The task: find the biaxial strain in the (0001) plane at which MgZnO2 (R3m) has a maximum zone-centre phonon frequency without LO shift of 527.4 cm⁻¹, to within 1.0 cm⁻¹. Each run is a PBE calculation in VASP 6.6.1. Keep in mind that runs can be done at -1.6, -0.8, 0, +0.8 and +1.6 % and nowhere in between.

We start at +1.6 % and get 518.0 cm⁻¹. The first result, taken at an end of the range, was too low. That leaves settings on one side only, so we go on with +0.8 %, which yields 522.4 cm⁻¹. From the last two runs, a linear estimate puts the target at about −0.11 %. At 0 %, the nearest available setting, the result is 527.8 cm⁻¹. That meets the target: 0 % gives 527.8 cm⁻¹, after three runs.

The following table summarises each run in the order of calculation.

```
strain (%)  max. phonon at Γ, no LO shift (cm⁻¹)
1.6                                        518.0
0.8                                        522.4
0                                          527.8
```